Which biaxial strain in the (0001) plane gives Zn2Cd2HgS5 (R3m) a volume per atom of 23.30 Å³, to a tolerance of 0.04 Å³? Runs with Stillinger-Weber in LAMMPS settle the question. Runs can be performed only at 0, +1, +2 and +3 %.

Starting at 0 %, one obtains 22.72 Å³. The search has so far produced a value that is too low. Because stretching a crystal usually gives it more volume, it proceeds to +1 %, where the result is 23.00 Å³. A straight line through the last two runs reaches the target at about +2.1 %. The nearest available setting, +2 %, gives 23.27 Å³. This falls within the tolerance of the target, so the search ends.